**Determination of the pressure at which HfNiSi (half-Heusler) reaches a specified band gap**

This entry records the search for the pressure at which the band gap of HfNiSi (half-Heusler) reaches 0.899 eV, within 0.008 eV. Each run is an HSE06 calculation performed in VASP 6.6.1. All structures used here were previously relaxed with PBE. Calculations are available only at the following settings: 0, 4, 8 and 16 GPa.

At 0 GPa, the initial calculation yields 0.849 eV. At the extreme setting used first, the value was too low. This leaves only the settings on one side to be tried. The run at 8 GPa gives 0.933 eV. Linear estimation from the two latest results suggests a setting of about 4.8 GPa. The nearest one available, 4 GPa, returns 0.901 eV. The result is within the tolerance, so no further run is needed. In total, three runs were made.

A complete list of the runs, arranged in the order in which they were made, is given in the table below.

```
pressure (GPa)  band gap (eV)
0                       0.849
8                       0.933
4                       0.901
```